We now seek, among 12 crystals of space group P-43m, a crystal with an effective hole mass of 1.254 mₑ, allowing 0.030 mₑ. The effective hole mass is obtained with PBE in GPAW for one candidate after another. The following table gives, for each candidate, the band gap obtained in earlier calculations.

```
candidate    band gap (eV)
AlGa3P4               1.63
Y3ZnTlAs4             0.99
Li4Zn3CdAs4           0.34
Na3Li4AgS4            2.24
GaB3As4               0.42
Sn3As4                0.39
Be4TeSe3              2.08
Al4AsP3               1.32
Si5Sn3                0.39
GaAl3As4              1.03
Ga3BP4                1.08
Na3AgI4               2.92
```

Within crystals of space group P-43m, earlier results show a larger band gap mostly paired with a larger effective hole mass, and this is what guides the choice here.

1. The search starts with AlGa3P4. Its effective hole mass is 0.236 mₑ.
2. This is too low, so the next candidate should have a larger band gap: Na3AgI4, with a band gap of 2.92 eV. It gives 1.272 mₑ.

Its result lies within the tolerance of the target, so this is the crystal sought, found after two runs.